Search among crystals of space group P-3m1 for a given volume per atom

Using LDA in GPAW, the volume per atom is calculated for candidates from 12 crystals of space group P-3m1 in turn until one lies within 0.80 Å³ of 22.80 Å³. The following table gives the known mean atomic mass of each candidate.

| candidate | mean atomic mass (u) |
|---|---|
| TiAl3Ni2 | 41.03 |
| BaZn2P2 | 66.01 |
| BaMg2Sb2 | 85.89 |
| ZrSnSe4 | 87.64 |
| CaMg2P2 | 30.13 |
| Sc2Se3 | 65.37 |
| CaAl2Si2 | 30.04 |
| MoSeS | 68.99 |
| Zr2TaC3 | 66.57 |
| MgBe2As2 | 38.43 |
| BaCa2Sb2 | 92.20 |
| Li2SnO2 | 32.92 |

To steer the search, the trend from earlier results for crystals of space group P-3m1 is used. Where the mean atomic mass is higher, the volume per atom is mostly larger as well.

1. For the first candidate, ZrSnSe4, the volume per atom comes out as 23.93 Å³.
2. The result is too high, so the next candidate has a lower mean atomic mass: BaMg2Sb2, at 85.89 u. It gives 30.56 Å³.
3. For BaMg2Sb2, the result departs from the rule of thumb and moves away from the target. Factors besides mean atomic mass play a role here. The search proceeds. Since the value is above the target, a crystal with a lower mean atomic mass is chosen next. This is Sc2Se3 (65.37 u), which gives 22.86 Å³.

This crystal meets the target, which ends the search.